### A search of crystals that contain aluminium for a specified band gap

Among 11 crystals that contain aluminium, one is sought whose band gap equals 2.727 eV within 0.080 eV. The candidates are calculated one after the other with PBE0@PBE in GPAW. The structures entering these calculations were taken from an earlier relaxation with PBEsol.

For each candidate, the already known mean atomic mass is listed below.

| candidate | structure | mean atomic mass (u) |
|---|---|---|
| AlGaAsP | C2 | 50.7 |
| Y2AlN3 | P6_3mc | 41.1 |
| Y4AlGaN6 | R3 | 44.7 |
| AlGa7N8 | P3m1 | 39.2 |
| AlBiS3 | R3c | 66.4 |
| AlB5N6 | P3m1 | 13.8 |
| AlBiO4 | P3_221 | 50.0 |
| LaAl2BiO6 | Fm-3m | 49.8 |
| AlGa2Sb3 | I-4m2 | 88.6 |
| GaAlN2 | P4/mmm | 31.2 |
| AlGa2AsP2 | P3m1 | 50.5 |

The choice is guided by earlier results for crystals that contain aluminium: where the mean atomic mass is higher, the band gap mostly takes a smaller value.

The first crystal calculated is AlBiO4, with a result of 3.545 eV. As the value exceeds the target, the next candidate should have a higher mean atomic mass. This is AlBiS3, at 66.4 u, which gives 2.698 eV. This lies within the tolerance, and the crystal is accordingly the one sought.